We want to find the pressure at which Al2B4AsN5 (P3m1) has a lattice parameter c of 21.94 Å, within 0.09 Å. The runs are done with PBE+D3(BJ) in VASP. Keep in mind that calculations are available only at 0, 1.5, 3 and 6 GPa, so the answer has to be one of these settings.

The first run, at 1.5 GPa, gives 21.29 Å. So far the result is too low. Recall that pressure usually shortens the lattice parameters. Following that, we try 0 GPa next and obtain 21.95 Å.

The target is met within the tolerance, and the search is complete. An interpolation between the calculated points puts the exact value of 21.94 Å at roughly 0.02 GPa.